# Searching crystals of space group Pmn2_1 for one with the wanted density

The question was which of these 12 crystals of space group Pmn2_1 reaches a density of 2.66 g/cm³, give or take 0.20 g/cm³. I worked through them one by one with PBEsol in VASP.

Here are the candidates with their mean atomic mass, which I had beforehand:

| candidate | mean atomic mass (u) |
|---|---|
| In6FeOs | 116.87 |
| Si3C | 24.07 |
| ZnCdTe2 | 108.25 |
| ZrHfO4 | 55.62 |
| PdPtSi2 | 89.42 |
| Ge3C | 57.48 |
| Zr2SiPb | 104.43 |
| VFeAs2 | 64.16 |
| AlInSe2 | 74.94 |
| HfMoO5 | 50.63 |
| OsSnTe | 145.51 |
| CoNiB2 | 34.81 |

From what we already know about crystals of space group Pmn2_1, a higher density usually comes with a higher mean atomic mass. That guided the next pick.

The first candidate was OsSnTe. Its density is 11.19 g/cm³.

The result exceeded the target, and a candidate with a lower mean atomic mass was chosen, Si3C at 24.07 u. This gave 2.73 g/cm³.

So this is the crystal I was looking for, and I stopped after two runs.